The aim here is to find the biaxial strain in the (001) plane that gives CaTa3Pb2O9 (P4/mmm) a density of 9.53 g/cm³ within 0.01 g/cm³. All calculations were done with PET-MAD-S 1.6 in UPET. Only -0.5, 0, +0.5 and +1 % can be used as settings.

A first run at 0 % results in 9.61 g/cm³. At this point the result was too high. It is known that stretching a crystal usually lowers its density, so the next run used +1 % and gave 9.46 g/cm³. Drawing a straight line through the two most recent results puts the target at roughly +0.53 %. The nearest setting I can use is +0.5 %. It gives 9.53 g/cm³. This is within the tolerance of the target, so I stopped the search here.